The task was to find which of 10 crystals of space group R3m that contain phosphorus had a minimum direct gap of 1.834 eV, within 0.040 eV. The minimum direct gap was calculated with HSE06@PBE in GPAW 26.7.0 for one candidate at a time. The crystal structures had been relaxed beforehand with PBEsol. The known mean atomic mass of each candidate is given below.

```
candidate  mean atomic mass (u)
Ga2AsP                    61.34
InBSbP                    69.59
YAlAsP                    55.45
NaInPI                    73.92
B2PN                      16.65
K4ZnAsP                   46.81
AlBP2                     24.93
Al2AsP                    39.96
In2AsP                    83.88
GaBP2                     35.62
```

Previous results for crystals of space group R3m that contain phosphorus pointed to a smaller minimum direct gap in those with a higher mean atomic mass, and this served as the guide for the search. The calculation for the first candidate, InBSbP, gave 1.336 eV. The result was below the target, and we moved to a lower mean atomic mass with YAlAsP (55.45 u), which gave 2.333 eV. A linear estimate based on the last two results gave a mean atomic mass of about 62.53 u. Ga2AsP, with 61.34 u, came nearest of the candidates left and gave 1.810 eV. That result matched 1.834 eV within the tolerance, so the search stopped after three runs.